My question here is simple: what biaxial strain in the (001) plane brings the mean nearest-neighbour distance of Ti3Al2Co2 (C2/m) to 2.525 Å, give or take 0.001 Å? To find out, I ran MACE-MPA-0 calculations in MACE 0.3.16. The settings available to me were limited to -1.5, -0.75, 0, +0.75 and +1.5 %.

I started at -0.75 % and got 2.507 Å. So far the value was too low. It is well established that stretching a crystal usually moves its atoms apart, so the next setting to try was 0 %, and it gave 2.510 Å. That step went the right way but not far enough, so I went further, to +0.75 %. It gives 2.517 Å. By a straight line through the last two points, the target should lie around +1.61 %. At +1.5 %, the nearest setting, the result is 2.526 Å. That result lies within the tolerance, so four runs were all it took.